# On the ionisation energy of films that contain tellurium and the search for a target value

A crystal with an ionisation energy of 5.60 eV within 0.03 eV is sought among 9 films that contain tellurium. The calculations, performed one candidate at a time, employ r2SCAN+D3(BJ) in the unnamed code. Previously calculated values of the mean nearest-neighbour distance are available for all candidates and are reported in the table that follows.

```json
[
  {"candidate": "Sr5TeSe4(001)", "crystal structure": "I4/m", "film": "6.3 Å", "mean nearest-neighbour distance (Å)": 3.0948},
  {"candidate": "Zn4CdTe4Se(100)", "crystal structure": "Imm2", "film": "8.6 Å", "mean nearest-neighbour distance (Å)": 2.5417},
  {"candidate": "Zn5Be15Te2S18(11-20)", "crystal structure": "–", "film": "9 Å, Te at the surface", "mean nearest-neighbour distance (Å)": 2.0857},
  {"candidate": "Ag2GeTeS2(010)", "crystal structure": "Imm2", "film": "11.9 Å", "mean nearest-neighbour distance (Å)": 2.3637},
  {"candidate": "MgZnHgTe3(100)", "crystal structure": "Imm2", "film": "11.2 Å", "mean nearest-neighbour distance (Å)": 2.6946},
  {"candidate": "MgZn2Te3(100)", "crystal structure": "Imm2", "film": "10.9 Å", "mean nearest-neighbour distance (Å)": 2.6289},
  {"candidate": "Zn2BeTeSe2(11-20)", "crystal structure": "P3m1", "film": "9.9 Å", "mean nearest-neighbour distance (Å)": 2.3296},
  {"candidate": "GaHgSbTe(11-20)", "crystal structure": "R3m", "film": "6.6 Å", "mean nearest-neighbour distance (Å)": 2.6533},
  {"candidate": "MgHgTe2(110)", "crystal structure": "I-42d", "film": "13.7 Å", "mean nearest-neighbour distance (Å)": 2.7634}
]
```

The choice of the next candidate is informed by earlier results for films that contain tellurium, in which the ionisation energy tends to be lower where the mean nearest-neighbour distance is larger. The first candidate is Sr5TeSe4(001), with a calculated ionisation energy of 4.80 eV. The result being too low, the search proceeds to MgZn2Te3(100), whose mean nearest-neighbour distance of 2.6289 Å is smaller. It returns 5.60 eV. Accordingly, this is the crystal in question, and the search ends here.